This search looks for a maximum zone-centre phonon frequency without LO shift of 739 cm⁻¹, within 20 cm⁻¹, among 14 crystals of space group P3m1. Each candidate is calculated in turn, using PET-OMat-S in UPET 0.3.1.

Below is the volume per atom for each candidate. These values come from earlier calculations.

```
candidate,volume per atom (Å³)
Si3Ge5Pb3C,24.948
TaCr2CN2,9.164
ZrCr3CN3,9.342
ZrSi3Ge4,23.595
Ga3InSb2As2,28.408
Ge7C,20.881
TaRuW,16.254
GaIn2AsN2,18.326
MgHgO2,15.032
HfNb2CN2,11.460
SiSn3,32.293
Cd2SnTeSe2,26.739
VMoP2,13.906
Al2GaCu2,15.036
```

Earlier results for crystals of space group P3m1 show that those with a larger volume per atom mostly have a lower maximum zone-centre phonon frequency without LO shift. This guides the choice.

First candidate: GaIn2AsN2. Result: 564 cm⁻¹. This is too low. So a crystal with a smaller volume per atom is next: HfNb2CN2, with 11.460 Å³. It gives 597 cm⁻¹. Too low. We pick a candidate with a smaller volume per atom, TaCr2CN2 (9.164 Å³). The result is 756 cm⁻¹. The search is complete. This is the crystal it was looking for.